# Which of the crystals of two elements meets a target volume per atom

Here the question is which of 9 crystals of two elements reaches a volume per atom of 21.88 Å³, within 1.00 Å³. We answer it by calculating one candidate after another with PBE in VASP 6.6.1.

The known mean atomic mass of the candidates is collected in the following table.

| candidate | mean atomic mass (u) |
|---|---|
| Li5B4 (R3m) | 8.7 |
| RbPd (rock salt) | 95.9 |
| HfB5 (P6/mmm) | 38.8 |
| Zr2F3 (R32) | 47.9 |
| ZrB2 (I4/mcm) | 37.6 |
| Co2Sn (P4_2/mmc) | 78.9 |
| CsBa (P4/mmm) | 135.1 |
| YF5 (P6/mmm) | 30.6 |
| Zn4Se (P-43m) | 68.1 |

For crystals of two elements, earlier results link a higher mean atomic mass to a larger volume per atom in most cases, and the search relies on this link. We begin with Li5B4 and obtain 11.97 Å³. That is too low, so the next candidate has a higher mean atomic mass: YF5, at 30.6 u. It gives 21.29 Å³. This crystal is the one the search looks for, so the search ends.